**Search over pressure for a target volume per atom of KLiTa2O6 (R32)**

The target was a volume per atom of 11.571 Å³ for KLiTa2O6 (R32), with a tolerance of 0.020 Å³, and the setting to find was the pressure. All runs used PET-MAD-S 1.6+D3(BJ) in UPET 0.3.1. Only the settings 0, 1.5, 3 and 4.5 GPa were available for runs, so I could not check anything in between.

The starting point was 0 GPa, and the run there gave 11.914 Å³. With the result too high, I used the fact that pressure lowers the volume per atom to pick the side of the next step. 3 GPa gave 11.663 Å³. A straight line through the last two runs reached the target at about 4.1 GPa. The nearest available setting was 4.5 GPa, which gave 11.559 Å³. The result was within the tolerance, which ended the search after three runs.

The table below lists every run from above, in the order it was made.

| pressure (GPa) | volume per atom (Å³) |
|---|---|
| 0 | 11.914 |
| 3 | 11.663 |
| 4.5 | 11.559 |